Among 8 crystals that contain nitrogen, we seek one whose static permittivity is 10.3, to within 0.5. Each candidate is calculated in turn with PBE+D3(BJ), using VASP. We begin from the values of minimum direct gap found in earlier calculations, which are given for each candidate in the table.

```
candidate,structure,minimum direct gap (eV)
ZrNCl,Pmmn,1.84
KH2N,P4_2/ncm,2.60
NaAsNF,R3m,2.13
ZrHf2TiBr4N4,Fmm2,1.39
GaN,wurtzite,1.85
LiH2N,Fddd,3.56
LiH2N,P-42_1m,3.96
LiAsNF,R3m,2.41
```

For crystals that contain nitrogen, earlier results indicate that the static permittivity is mostly lower where the minimum direct gap is larger. The choice of candidate is guided accordingly.

Starting with LiH2N (Fddd), we obtain 6.2. The value lies below the target, which points to a crystal with a smaller minimum direct gap. For KH2N, with 2.60 eV, the result is 10.4. This crystal is therefore the one sought, and the search ends here.